Using VASP 6.6.1 with PBE, we search for the strain along [11-20] under uniaxial stress giving Al2O3 (R3m) a volume per atom of 9.281 Å³, within 0.005 Å³. The available settings are -1.5, -0.75, 0, +0.75 and +1.5 %, and runs are limited to these.

A first run at 0 % returns 9.305 Å³.
Next comes -0.75 %, chosen because stretching a crystal usually gives it more volume and the value so far is too high. This run gives 9.282 Å³.
That is close enough to the target of 9.281 Å³, and the search stops here.